## Pressure as a route to a target lattice parameter b in In3Cu2Sn (Amm2)

Which pressure gives In3Cu2Sn (Amm2) a lattice parameter b of 3.198 Å, within 0.004 Å, is determined here by calculations with r2SCAN in GPAW. Runs could be performed at 0, 1.5, 3 and 4.5 GPa and at no other settings.

The first run, at 0 GPa, gives 3.267 Å. The value so far was too high. Since pressure usually shortens the lattice parameters, the next run moved to 1.5 GPa, which gave 3.239 Å. A straight line through the last two runs reaches the target at about 3.7 GPa. The nearest available setting is 3 GPa, which gives 3.216 Å. The last two runs, joined by a straight line, point to about 4.2 GPa. The closest available setting, 4.5 GPa, gives 3.196 Å. The result falls within the tolerance, which concluded the search.